Which strain along [0001] under uniaxial stress gives YSc2In2N5 (R3m) the wanted density

Finding the strain along [0001] under uniaxial stress at which the density of YSc2In2N5 (R3m) is 6.452 g/cm³, within 0.004 g/cm³, took several PET-OMAD-S calculations in UPET 0.3.1, which I describe below. Bear in mind that the calculations can be set up at 0, +0.75, +1.5 and +2.25 % and at no other settings.

I started at +1.5 % and got 6.392 g/cm³.

The value so far was too low, and since stretching a crystal usually lowers its density, the next setting had to lie on the side that corrects this. I chose +0.75 %, which gave 6.421 g/cm³.

Drawing a straight line through the last two results puts the target at roughly -0.05 %. The closest setting I could use was 0 %, and there the result was 6.450 g/cm³.

Since this lies within the tolerance, the search was complete after three runs.